# Si2GeN4 (Pm): biaxial strain in the (010) plane required for a target mean nearest-neighbour distance

The biaxial strain in the (010) plane is sought at which Si2GeN4 (Pm) has a mean nearest-neighbour distance of 1.7302 Å, within 0.0010 Å, using calculations with PET-OMAD-S in UPET 0.3.1. No settings other than -2.25, -1.5, -0.75 and 0 % were accessible to the calculations.

The first run, at 0 %, gives 1.7497 Å.
It is known that stretching a crystal usually moves its atoms apart. As the current value is too high, the next run uses −1.5 % and gives 1.7366 Å.
A linear estimate from the last two runs puts the target near −2.23 %. The closest setting available is −2.25 %, which gives 1.7303 Å.
The search thus ends after three runs, the target of 1.7302 Å being met within the tolerance.